We determine, with HSE06 in the unnamed code, the biaxial strain in the (100) plane at which Ta2O5 (Cmmm) attains a minimum direct gap of 4.13 eV to within 0.01 eV. The accessible settings are restricted to 0, +1.2, +2.4 and +3.6 %.

A first calculation at 0 % yields 4.29 eV.
The first run, at an extreme setting, gave a value too high, so only settings on one side remain. +1.2 % is next and gives 4.21 eV.
The last two results, joined by a straight line, meet the target near +2.4 %. At +2.4 %, the closest available setting, the value is 4.13 eV.
This satisfies the tolerance, and the search is complete after three runs.